## Selection of a crystal from crystals that contain scandium for a set effective hole mass

To identify which of 10 crystals that contain scandium had an effective hole mass of 0.43 mₑ within 0.03 mₑ, the candidates were calculated individually with optB88-vdW in CP2K 2026.2. The atomic positions and cell shapes were taken from an earlier relaxation with PBEsol. Previously calculated values of the band gap for the candidates were as follows.

```
candidate,structure,band gap (eV)
Sc3AlInN5,Imm2,1.106
Sc2AlN3,I4/mmm,0.301
YSc2InN4,R-3m,0.751
YSc3InN5,Imm2,0.609
Sc5InN6,P2/m,0.549
Sc3Al2BN6,Cm,2.255
Sc5GaN6,P2/m,0.344
SrSc2HfO6,Imm2,3.900
ScInN2,P-4m2,1.309
YScGa2N4,R3m,0.742
```

Among crystals that contain scandium, a larger band gap had been found mostly to go with a larger effective hole mass in earlier results. The search made use of this trend.

YScGa2N4 was calculated first, and its effective hole mass was found to be 0.53 mₑ.

As the value exceeded the target, the next candidate was Sc5GaN6, whose band gap was smaller at 0.344 eV. The result was 0.39 mₑ.

By a linear estimate from the two latest results, the target corresponds to a band gap of about 0.458 eV. The closest remaining candidate, Sc5InN6 at 0.549 eV, yielded 0.45 mₑ.

The value agreed with the target of 0.43 mₑ, so this crystal was taken as the one sought.